The task is to find, among 8 crystals of space group I-42d, one with a lattice parameter a of 6.0278 Å within 0.0200 Å. Each candidate is calculated in turn with PBE+D3 in GPAW 26.7.0. The mean atomic mass of each candidate is already known:

| candidate | mean atomic mass (u) |
|---|---|
| SnS2 | 60.94 |
| ZnSiAs2 | 60.83 |
| InCuTe2 | 108.39 |
| SiS2 | 30.74 |
| ZnSnAs2 | 83.48 |
| ZnGeAs2 | 71.96 |
| AlCuTe2 | 86.43 |
| InCuSe2 | 84.08 |

To choose the next candidate, use the trend seen earlier for crystals of space group I-42d: those with a higher mean atomic mass mostly have a larger lattice parameter a.

The search begins with ZnSnAs2, which gives 5.8644 Å. Too low. Next is InCuTe2, chosen for its higher mean atomic mass of 108.39 u, and it gives 6.1925 Å. Above the target: a lower mean atomic mass is needed, and AlCuTe2, at 86.43 u, gives 6.0215 Å. The search therefore ends here, after three runs, with the crystal that reaches 6.0278 Å.